This part looks for the pressure that gives Li4GaBSb2 (R-3m) a lattice parameter a of 4.42 Å, within 0.01 Å. All runs use PBE in the unnamed plane-wave code. We can only run the calculation at 0, 1.5, 3 and 6 GPa.

We start at 0 GPa, which gives 4.61 Å. So far the result is too high. We know that pressure usually shortens the lattice parameters, and that points the search toward 1.5 GPa. The run with 1.5 GPa gave 4.56 Å. A straight line through the last two runs reaches the target at about 5.7 GPa. The nearest available setting is 6 GPa, which gives 4.42 Å. This is close enough to the target of 4.42 Å, and the search ends after three runs.